Locating a target band gap for Ta2O5 (Pmm2) by scanning the strain along [010] under uniaxial stress

At which strain along [010] under uniaxial stress does Ta2O5 (Pmm2) attain a band gap of 2.08 eV, within 0.01 eV? PBE calculations in CP2K 2026.2 address this. Geometry relaxation had been carried out with PBEsol before these calculations. The accessible settings are limited to -3.6, -2.4, -1.2 and 0 %.

Initially, at −3.6 %, the value is 2.19 eV. Here the first setting, taken from one end of the range, gave too high a result. Consequently, the search moves to −1.2 %, which gives 2.08 eV. The result agrees with the target of 2.08 eV within the tolerance, and the search is complete.